## Choosing the biaxial strain in the (0001) plane that gives Ge3Sn2 (R-3m) a wanted volume per atom

The question is at which biaxial strain in the (0001) plane the volume per atom of Ge3Sn2 (R-3m) reaches 28.573 Å³, within 0.070 Å³. Calculations with PBE in CP2K answer it. Runs can be carried out at -1.6, -0.8, 0, +0.8 and +1.6 % and at no other settings.

At 0 %, the first run gives 29.258 Å³.

At this point the value is too high. The relevant fact is that stretching a crystal usually gives it more volume. This points to -1.6 % as the next setting. The run gives 28.524 Å³. The result lies within the tolerance. The search took two runs in total.